For Si3N4 (P31c), the mean nearest-neighbour distance is to be brought to 1.721 Å, within 0.001 Å, by choosing the biaxial strain in the (10-10) plane. Calculations with PBEsol in Quantum ESPRESSO 7.5 at different settings settle the question. Here the available settings are -1.5, -1, -0.5 and 0 %, and results exist for no others.

Starting at 0 %, the result is 1.732 Å. The result up to now is too high. It is known that stretching a crystal usually moves its atoms apart, so the setting should be changed in that sense, and we therefore try -1 %, obtaining 1.725 Å.

Drawing a straight line through the last two results, we expect the target near -1.57 %. We therefore run at -1.5 %, the closest available setting, and obtain 1.721 Å. Since this lies within the tolerance of the target value, we stop here, having made three runs in total.

The table below lists every run described above, in the order in which it was carried out.

| strain (%) | mean nearest-neighbour distance (Å) |
|---|---|
| 0 | 1.732 |
| -1 | 1.725 |
| -1.5 | 1.721 |